### How the biaxial strain in its plane can be chosen to give GaSe (single layer) a set band gap

We now ask at which biaxial strain in its plane the band gap of GaSe (single layer) reaches 1.8 eV, to within 0.1 eV, and we answer this with calculations using PBEsol in VASP. We should keep in mind that runs are possible only at -2, -1, 0, +1 and +2 %.

We begin at +2 %, where the calculation yields 1.6 eV.

A value that is too low at an end of the range tells us which way to go, since settings exist on one side only. The next step is +1 %, and this run gives 1.9 eV.

That falls within the tolerance, so no further runs are needed, and the search is complete after two runs.

If we interpolate between the runs, the value of exactly 1.8 eV corresponds to about +1.33 %.